## Screening of single layers for a chosen effective electron mass

Among 11 single layers, one with an effective electron mass of 0.12 mₑ is sought. The tolerance is 0.01 mₑ. Calculations use r2SCAN+D4 in VASP and cover one candidate per run. Before these calculations, all structures were relaxed with PBE+D3(BJ).

For each candidate, the band gap was calculated earlier. The table below collects these values.

| candidate | band gap (eV) |
|---|---|
| GaIn3Se4 | 2.05 |
| GaSe | 2.54 |
| LiIO4 | 3.10 |
| Sb4Te3Se3 | 0.90 |
| MgAl2S4 | 2.59 |
| Bi3SbTe6 | 1.21 |
| InSe | 2.11 |
| BiSbTe3 | 1.09 |
| Ga2In4Se5S | 2.03 |
| InSbSe3 | 1.00 |
| In6TeSe4S | 1.96 |

Earlier results for single layers show a trend. Those with a larger band gap mostly have a larger effective electron mass. This guides the choice of candidates.

The search starts with GaIn3Se4. The calculated effective electron mass is 0.20 mₑ. The value lies above the target. So the next candidate should have a smaller band gap. In6TeSe4S is chosen, at 1.96 eV. Its result is 0.21 mₑ. The step to In6TeSe4S went the wrong way. The band gap is therefore not the only factor. Since the value is too high, Bi3SbTe6 follows. Its band gap of 1.21 eV is smaller. The calculation gives 0.11 mₑ. The condition is fulfilled by this crystal. No further candidates are examined.